Which biaxial strain in its plane gives the ionisation energy we want for GeSe (single layer)

This search looks for the biaxial strain in its plane at which the ionisation energy of GeSe (single layer) hits 4.391 eV to within 0.020 eV, using PBEsol as implemented in GPAW 26.7.0. Only 0, +0.75, +1.5 and +3 % are available as settings for a run.

A first calculation at 0 % yields 4.281 eV. Because the first run already used an extreme setting and its value was too low, the search can only move in one direction. We tried +1.5 % next, which gives 4.522 eV.

The linear estimate from the two latest results is about +0.68 %. At +0.75 %, the nearest available setting, the result is 4.401 eV. This is within the tolerance, and the search is complete after three runs.

The runs described above are listed below in the order in which they were made.

| strain (%) | ionisation energy (eV) |
|---|---|
| 0 | 4.281 |
| 1.5 | 4.522 |
| 0.75 | 4.401 |